Screening crystals of space group Pm that contain germanium by density of states near the Fermi level

Which of 13 crystals of space group Pm that contain germanium has a density of states near the Fermi level of 0.26 states/eV per atom, within 0.01 states/eV per atom? Candidates are calculated one by one with LDA in FLEUR. These calculations start from structures relaxed with PBEsol. Available beforehand: mean atomic mass for every candidate.

| candidate | mean atomic mass (u) |
|---|---|
| HfTi3Si2Ge2 | 65.4 |
| Zn3Au3GeSn | 122.3 |
| TaNi3Si3Ge | 64.2 |
| TiNi3Si3Ge | 47.6 |
| Ni2PdRuGe4 | 76.9 |
| Zn3Pd3GeSn | 88.3 |
| Pt4Si3Ge | 117.2 |
| Ni3Pt3SiGe2 | 103.9 |
| Ni2Pd2Si3Ge | 60.9 |
| ZrNiPd2Ge4 | 81.7 |
| Ir4Si3Ge | 115.7 |
| NiPdSiGe | 66.5 |
| Ti3TaSi3Ge | 60.2 |

Earlier results for crystals of space group Pm that contain germanium show that a higher mean atomic mass mostly comes with a lower density of states near the Fermi level. This guides the choice of candidate.

The first crystal calculated is Ni2PdRuGe4, with a density of states near the Fermi level of 0.32 states/eV per atom. Result too high. Next candidate Zn3Pd3GeSn, mean atomic mass 88.3 u, higher than before. Result 0.29 states/eV per atom. From a linear estimate, the target lies at a mean atomic mass of about 99.7 u. Ni3Pt3SiGe2 has 103.9 u and yields 0.26 states/eV per atom. This crystal meets the target within tolerance. The search stops here.